### Which of the crystals of space group C2/c meets a target density

This search looks for a density of 5.835 g/cm³, within 0.100 g/cm³, among 8 crystals of space group C2/c, calculating one candidate at a time with PET-OMat-S+D3(BJ) in UPET 0.3.1.

Each candidate's mean atomic mass is known in advance and listed below.

```json
[
  {"candidate": "Al2SiO5", "mean atomic mass (u)": 20.26},
  {"candidate": "CF4", "mean atomic mass (u)": 17.60},
  {"candidate": "SbS2", "mean atomic mass (u)": 61.96},
  {"candidate": "V2O5", "mean atomic mass (u)": 25.98},
  {"candidate": "SbO2", "mean atomic mass (u)": 51.25},
  {"candidate": "Nb2O5", "mean atomic mass (u)": 37.97},
  {"candidate": "VPO5", "mean atomic mass (u)": 23.13},
  {"candidate": "Ta2O5", "mean atomic mass (u)": 63.13}
]
```

Among crystals of space group C2/c, earlier results link a higher mean atomic mass to a higher density in most cases. The search uses this.

Candidate one is VPO5, at 3.378 g/cm³. Since the result lies below the target, Nb2O5 comes next, with a higher mean atomic mass of 37.97 u. Its value is 5.096 g/cm³. The value falls short of the target, which points to a higher mean atomic mass. SbO2, with 51.25 u, gives 6.616 g/cm³. After three runs, the search stops without a result. The results and the search rule place the wanted mean atomic mass between 37.97 u and 51.25 u. None of the untried candidates lies in this interval. The nearest value came from Nb2O5: 5.096 g/cm³.